Goal: find, among 14 magnesium-doped crystals, a crystal whose maximum gap near the Fermi level is 2.91 eV give or take 0.10 eV. Method: PBE, code: GPAW 26.7.0, one crystal per run. Earlier calculations give the distance to the site's neighbours for each candidate, as listed below.

| candidate | crystal structure | defect | mean distance to neighbours (Å) |
|---|---|---|---|
| ZnCu2GeSe4 | I-42m | Mg-doped, cell of 32 atoms | 2.57 |
| CaZn2As2 | P-3m1 | Mg-doped, cell of 30 atoms | 2.62 |
| Al4Ga3As7 | R3m | Mg-doped, cell of 42 atoms | 2.58 |
| AlGa2As3 | I-4m2 | Mg-doped, cell of 30 atoms | 2.59 |
| RbLi2H3 | P-3m1 | Mg-doped, cell of 24 atoms | 2.08 |
| Cu2ZnSnS4 | I-4 | Mg-doped, cell of 32 atoms | 2.46 |
| NaLiC2 | Imm2 | Mg-doped, cell of 32 atoms | 2.23 |
| Si4Ge | Cm | Mg-doped, cell of 30 atoms | 2.59 |
| Ba3SrS4 | Pm-3m | Mg-doped, cell of 32 atoms | 3.13 |
| GaAlAs2 | Cm | Mg-doped, cell of 24 atoms | 2.57 |
| LiH | rock salt | Mg-doped, cell of 54 atoms | 1.98 |
| Li5CuCl6 | P3m1 | Mg-doped, cell of 36 atoms | 2.51 |
| Si3Ge2 | C2/m | Mg-doped, cell of 30 atoms | 2.58 |
| AlInP2 | R3m | Mg-doped, cell of 28 atoms | 2.50 |

A useful guide for magnesium-doped crystals: in earlier results, a larger distance to the site's neighbours mostly came with a smaller maximum gap near the Fermi level. We choose candidates with this in mind. Our first calculation is for Mg-doped GaAlAs2: 0.66 eV. That is too low, so next we take a crystal with a smaller distance to the site's neighbours: Mg-doped LiH, whose distance to the site's neighbours is 1.98 Å. It gives 2.98 eV. This is close enough to the target of 2.91 eV, and the search ends with this crystal after two runs.